### Target mean nearest-neighbour distance among crystals that contain bismuth

Among 13 crystals that contain bismuth, the workflow seeks one with a mean nearest-neighbour distance within 0.0200 Å of 3.1855 Å, calculating the mean nearest-neighbour distance with rVV10 in the unnamed code for one candidate at a time.

Each candidate is listed with its known mean atomic mass:

| candidate | structure | mean atomic mass (u) |
|---|---|---|
| Hg3Bi2S2Cl8 | C2/m | 91 |
| Bi2Te2Se | R-3m | 150 |
| BiAsTe3 | C2/m | 133 |
| BiTeI | P6_3mc | 154 |
| InBiTe2Se | R3m | 132 |
| Bi5SbTe7Se2 | P3m1 | 148 |
| Bi2Te3 | R-3m | 160 |
| GeBiSb3Se7 | P3m1 | 100 |
| Ga2GeBi2Te7 | P-3m1 | 127 |
| Bi4Te2SeS3 | Pm | 127 |
| GaGeBi3Se7 | P3m1 | 110 |
| TaSn2BiO6 | Pmm2 | 72 |
| GeBi2Te4 | R3m | 143 |

In earlier results on crystals that contain bismuth, mean atomic masses and mean nearest-neighbour distances mostly rise together, a higher mean atomic mass going with a larger mean nearest-neighbour distance. The search relies on this.

1. Bi5SbTe7Se2 comes first and gives 3.1069 Å.
2. The result lies below the target, so the search moves to a higher mean atomic mass. BiTeI, at 154 u, gives 3.1716 Å.

This crystal is the match, found after two runs.